Matching a wanted volume per atom within crystals of four elements

The aim here is to find, among 14 crystals of four elements, one with a volume per atom of 14.192 Å³ to within 0.800 Å³. Each candidate gets its own r2SCAN+D3(BJ) calculation in the unnamed plane-wave code, one after the other.

Each candidate's mean atomic mass is known in advance, and the list is below.

| candidate | mean atomic mass (u) |
|---|---|
| Sc2Bi2Te3Se3 (Cm) | 112.76 |
| AlInBiAs (R3m) | 106.43 |
| TiW3Te4S4 (Pm) | 103.17 |
| AlInSO2 (P1) | 41.17 |
| Ba2YSbO6 (Fm-3m) | 58.13 |
| ScSbTeSe2 (R3m) | 90.45 |
| BaCaW2S8 (I-4) | 66.80 |
| H5C5SN3 (P-1) | 9.94 |
| NaYZr2O6 (Amm2) | 39.03 |
| ZrTiSe5S (Pm) | 70.75 |
| Zn6Sb3BrCl2 (P31m) | 75.70 |
| AlGa2In3P6 (Cm) | 58.06 |
| Al2GaInO6 (R3) | 33.45 |
| Hf2TeSe2S (P3m1) | 112.43 |

For crystals of four elements, past results suggest that a larger volume per atom usually comes with a higher mean atomic mass. We pick candidates with that in mind.

Our first calculation, for AlInBiAs, gives 29.772 Å³.

That is too high, so we moved to a crystal with a lower mean atomic mass: Al2GaInO6, at 33.45 u. It gives 9.679 Å³.

A linear estimate from the last two results points to a mean atomic mass near 49.84 u. The nearest remaining candidate is AlGa2In3P6 (58.06 u), which gives 22.636 Å³.

Drawing a straight line through the two latest results, the target should sit at a mean atomic mass of roughly 42.02 u. Among those left, AlInSO2 is nearest at 41.17 u. Its result is 16.159 Å³.

Going by a linear estimate from the last two results, the target lies at a mean atomic mass of about 36.04 u. The best match left is NaYZr2O6 at 39.03 u, giving 13.849 Å³.

This crystal meets the target of 14.192 Å³, which completes the search.